## The electron affinity of films that contain gallium and the selection of a candidate

The question here is which of 12 films that contain gallium has an electron affinity of 4.51 eV, within 0.06 eV. The electron affinity is calculated for one candidate at a time with HSE06@PBE in GPAW. Relaxed structures were taken from a prior step with r2SCAN. Listed in the following table is the band gap of each candidate, as obtained in earlier calculations.

```
candidate	crystal structure	film	band gap (eV)
LiGaO2(010)	Pna2_1	9.6 Å	4.5
AlGa2As2P(010)	Imm2	7.9 Å	1.8
AlGa2Sb3(11-20)	P3m1	8.8 Å	1.2
Al2GaAs3(11-20)	P3m1	6.0 Å	1.0
AlGa2As3(11-20)	P3m1	10.0 Å	1.4
Al2GaB3N6(10-10)	P31m	4.3 Å	3.2
GaAlN2(100)	Pca2_1	8.2 Å	3.3
GaAgSe2(110)	I-42d	8.4 Å	2.4
Al3Ga2P5(010)	Cm	3.9 Å	2.9
Ga6As5P(010)	Cm	6.0 Å	0.9
Ga2O3(0001)	R-3c	6.7 Å	4.7
Ga2AsP(11-20)	R3m	11.8 Å	1.6
```

For films that contain gallium, earlier results indicate that a larger band gap usually comes with a smaller electron affinity. The search uses this as a guide. With AlGa2As2P(010) as the first candidate, the result is 3.83 eV. To bring the value up, the next candidate is Ga6As5P(010), whose band gap is smaller at 0.9 eV. The result is 4.55 eV. Since the result is close enough to the target of 4.51 eV, this is the crystal sought, found after two runs.